Calculations with PBEsol in Quantum ESPRESSO 7.5 are used to find the biaxial strain in the (0001) plane at which the mean nearest-neighbour distance of Si13Ge (R3m) equals 2.3577 Å to within 0.0005 Å. Within this work, runs are possible at 0, +1.2, +2.4 and +3.6 % and at no other settings.

The first run, at 0 %, gives 2.3534 Å.

It is known that stretching a crystal usually moves its atoms apart. With the present value too low, the next run therefore uses +1.2 %, which yields 2.3574 Å.

The tolerance is satisfied at this point, which concludes the search.